## On the share of Te replaced by S required for a given Young's modulus of ZnCd2Te3 (C2)

At what share of Te replaced by S does the Young's modulus of ZnCd2Te3 (C2) reach 49 GPa, to within 1 GPa? This question is addressed here by calculations with PBEsol in the unnamed plane-wave code. The set of settings at which calculations were possible is limited to 0, 16.7, 50 and 83.3 %.

The search begins at 16.7 %, where the value obtained is 46 GPa.

This falls below the target. A second calculation, at 83.3 %, is needed to determine the direction of change, and it gives 56 GPa.

A straight line through the preceding two runs meets the target at approximately 37 %. Since 50 % is the nearest setting available, the calculation is made there, giving 49 GPa.

The result is therefore within the tolerance, and the search concludes.